The question here is which strain along [010] under uniaxial stress gives ZnCdSeS (Pmc2_1) a volume per atom of 23.29 Å³, within 0.01 Å³. We calculate the volume per atom with PBEsol, using ABINIT. For this question, the available settings are -1.2, 0, +1.2 and +2.4 %, and we cannot compute any values in between.

At 0 %, our first run yields 23.39 Å³. The current value is too high, and stretching a crystal usually gives it more volume. The next setting is therefore -1.2 %. It returns 23.29 Å³. This meets the target of 23.29 Å³ within the tolerance, and the search finishes after two runs.